## The strain along [1-100] under uniaxial stress at which HfVCN (R3m) attains a chosen Fermi velocity

Here the question is at which strain along [1-100] under uniaxial stress the Fermi velocity of HfVCN (R3m) comes to 3.97 ×10⁵ m/s (within 0.01 ×10⁵ m/s). Calculations with PBEsol in VASP provide the answer. Runs are available at -1, 0, +1 and +2 % and at no other settings.

A first run at 0 % returns 4.11 ×10⁵ m/s.
The value lies above the target. With only one point we cannot tell the direction, so we tried −1 % next and obtained 4.14 ×10⁵ m/s.
We had moved the wrong way, so the next run was placed at +1 %, on the other side. The result is 4.04 ×10⁵ m/s.
A straight line through the last two runs reaches the target at about +2.4 %. The nearest available setting is +2 %, which gives 3.97 ×10⁵ m/s.
The result falls within the tolerance, so this setting is the one we keep.